**Films with (001) faces: locating a target ionisation energy**

Among 8 films with (001) faces, which has an ionisation energy of 4.65 eV, within 0.10 eV? We calculate the ionisation energy for one candidate after another with PBEsol in Quantum ESPRESSO. The mean nearest-neighbour distance of each candidate is known from earlier calculations and is listed below.

| candidate | crystal structure | film | mean nearest-neighbour distance (Å) |
|---|---|---|---|
| LiNbO3(001) | C2/c | 14.7 Å | 1.887 |
| Ba2PbO4(001) | I4/mmm | 19.9 Å | 2.289 |
| YVO4(001) | I4_1/a | 5.6 Å | 1.796 |
| CaMgSi(001) | Pnma | 8.2 Å | 2.751 |
| BiS2(001) | C2/m | 22.0 Å | 2.444 |
| ZnO(001) | rock salt | 12.8 Å | 2.125 |
| NaMgF3(001) | Pnma | 10.7 Å | 2.025 |
| LaScO3(001) | Pnma | 11.3 Å | 2.114 |

Among films with (001) faces, a larger mean nearest-neighbour distance mostly goes with a lower ionisation energy, according to earlier results. The search uses this rule.

1. The first candidate is CaMgSi(001). Its ionisation energy comes out as 2.69 eV.
2. The result is below target, so a smaller mean nearest-neighbour distance is called for. Ba2PbO4(001) has 2.289 Å and comes out at 4.05 eV.
3. A straight line through the last two results puts the target at a mean nearest-neighbour distance of about 2.085 Å. Of the remaining candidates, LaScO3(001) comes nearest (2.114 Å). It gives 5.59 eV.
4. Linear estimate from the last two points: a mean nearest-neighbour distance of about 2.221 Å. The closest remaining candidate is ZnO(001), at 2.125 Å, which gives 5.18 eV.

Result: no crystal found. The target was 4.65 eV, and by the guiding rule the mean nearest-neighbour distance of a suitable crystal should lie between 2.125 Å and 2.289 Å. None of the candidates not yet tried has mean nearest-neighbour distance in this interval. The nearest value obtained was 5.18 eV, for ZnO(001).